For SiGe2C (P3m1), the question is which biaxial strain in the (0001) plane gives a density of 4.678 g/cm³ within 0.020 g/cm³. Each run is an LDA calculation in GPAW. The entries for this crystal cover -1.5, 0, +1.5 and +3 % and no other settings.

The first run, at 0 %, gives 4.801 g/cm³. The current result is too high, and stretching a crystal usually lowers its density. The search therefore moves to +3 %. This gives 4.577 g/cm³.

By linear estimate from the last two runs, the target lies near +1.6 %. The run at +1.5 %, the closest setting available, gives 4.689 g/cm³. This value is close enough to 4.678 g/cm³, so no further runs are needed. Total: three runs.